For SiGe3O8 (C2), we look for the share of Ge replaced by Sn at which the band gap comes to 5.17 eV, allowing 0.10 eV either way. We use mBJ in VASP for each calculation. A different method, r2SCAN, was used earlier to relax the crystal structures. Only the settings 0, 33.3, 66.7 and 100 % can be used for the runs, so we have to pick from this list.

The first run, at 66.7 %, gives 4.88 eV.
This value is below the target. With only one run, we cannot yet tell which direction helps, so we try 100 % next and get 2.94 eV.
Since the value moved away from the target, the next run is at 33.3 % instead, on the other side. It gives 5.20 eV.
This falls within the tolerance, so the search is finished.